## Search for a target longitudinal speed of sound among crystals that contain sulfur

Using PET-OMat-S in UPET, the longitudinal speed of sound is calculated for candidates from a set of 13 crystals that contain sulfur, one after another, until one reaches 4.13 km/s within 0.10 km/s. Each candidate's mean atomic mass is known beforehand and appears in the following table.

| candidate | structure | mean atomic mass (u) |
|---|---|---|
| Mg3Zn3SeS5 | P3m1 | 42 |
| Zn5HgS6 | Pm | 60 |
| Zn4TeSe2S | Cm | 72 |
| Cu6TeSCl2 | C2 | 61 |
| Mg3Zn2BeCd2S8 | Cmm2 | 43 |
| ZnInCdCuS4 | I-4 | 61 |
| ZrS | NiAs type | 62 |
| NaVSO2 | P4/mmm | 28 |
| TiSn3S8 | R-3m | 55 |
| Hg2SeS | P3m1 | 128 |
| MgCd2Se2S | P3m1 | 73 |
| Zn2Cr3AlS8 | R-3m | 41 |
| PdPt3S4 | Fmmm | 102 |

Earlier results for crystals that contain sulfur show that those with a higher mean atomic mass mostly have a lower longitudinal speed of sound. This guides the choice of candidates.

The first calculation is made for Zn2Cr3AlS8 and yields 6.06 km/s. Since the result is above the target, a crystal with a higher mean atomic mass is chosen next. This is MgCd2Se2S, whose mean atomic mass is 73 u, and its result is 4.38 km/s. Because the last result is too high, the search moves to a crystal with a higher mean atomic mass, namely PdPt3S4 (102 u). The result is 4.05 km/s. This crystal meets the target of 4.13 km/s within the tolerance, and the search ends after three runs.